We want to find the biaxial strain in the (0001) plane at which Pt6RhIr (P-6m2) has a mean nearest-neighbour distance of 2.6792 Å, give or take 0.0040 Å. To find it, we run PBEsol in the unnamed code. Runs exist for -3.6, -2.4, -1.2 and 0 %. Those are the only settings we can pick from.

The first run, at 0 %, gives 2.7089 Å. The value so far is too high. We know that stretching a crystal usually moves its atoms apart, so the next setting should lie on the side that corrects this. That points to −2.4 %, which gives 2.6496 Å.

A straight line through the last two results hits the target at roughly −1.2 %. The nearest setting to that is −1.2 %, which gives 2.6794 Å. So the result falls within the tolerance, and the search is finished after three runs.